The task is to find the biaxial strain in the (010) plane at which the in-plane stress of SnO2 (C222_1) reaches −0.166 GPa, within 0.020 GPa. We answer it with r2SCAN calculations in the unnamed plane-wave code. Here the available settings are -1.5, -0.75, +0.75 and +1.5 %, and results exist for no others.

We begin at +0.75 % and obtain 0.125 GPa. As the value we have is too high, we use the fact that more stretching needs more tensile stress to decide where to go next. This points to −0.75 %, for which the calculation gives −0.083 GPa. A linear estimate based on the last two runs gives about −1.35 %. The nearest possible setting, −1.5 %, yields −0.167 GPa. The result agrees with −0.166 GPa to within the tolerance, and no further runs are needed.